Screening crystals of the CdI2 type by Fermi velocity

Which of 12 crystals of the CdI2 type has a Fermi velocity of 4.0 ×10⁵ m/s, within 0.4 ×10⁵ m/s? The Fermi velocity is calculated with PBE in SIESTA 5.4.2, one candidate at a time.

Here is the volume per atom for each candidate, taken from earlier calculations.

```json
[
  {"candidate": "Al2Ga", "volume per atom (Å³)": 17.1},
  {"candidate": "Ta2N", "volume per atom (Å³)": 13.6},
  {"candidate": "Mo2N", "volume per atom (Å³)": 12.3},
  {"candidate": "V2N", "volume per atom (Å³)": 10.7},
  {"candidate": "Nb2N", "volume per atom (Å³)": 13.8},
  {"candidate": "Ni2Pt", "volume per atom (Å³)": 12.8},
  {"candidate": "Fe2Pt", "volume per atom (Å³)": 13.6},
  {"candidate": "IrTe2", "volume per atom (Å³)": 26.1},
  {"candidate": "Al2Tl", "volume per atom (Å³)": 22.2},
  {"candidate": "Al2Si", "volume per atom (Å³)": 15.7},
  {"candidate": "IrRu2", "volume per atom (Å³)": 14.1},
  {"candidate": "Pd2Pt", "volume per atom (Å³)": 15.3}
]
```

The choice is guided by a trend seen earlier for crystals of the CdI2 type: those with a larger volume per atom tend to have a higher Fermi velocity.

1. We start with IrRu2. Its Fermi velocity comes out at 5.7 ×10⁵ m/s.
2. Too high, so the next pick has a smaller volume per atom. That is Mo2N, at 12.3 Å³, and it comes out at 4.3 ×10⁵ m/s.

That is a match, which ends the search after two runs.